# Finding the share of S replaced by Se that gives LiGaS2 (I-42d) a wanted refractive index

Using PBEsol in the unnamed code, we look for the share of S replaced by Se at which the refractive index of LiGaS2 (I-42d) comes to 2.407, with a tolerance of 0.007. Our runs are limited to the settings 25, 50, 75 and 100 %.

At 25 %, our first run yields 2.301.

I start at one end of the range, and the result falls short. This leaves settings on one side only. With 75 %, the value becomes 2.404.

The search stops here, with two runs in total, because this value matches 2.407 closely enough.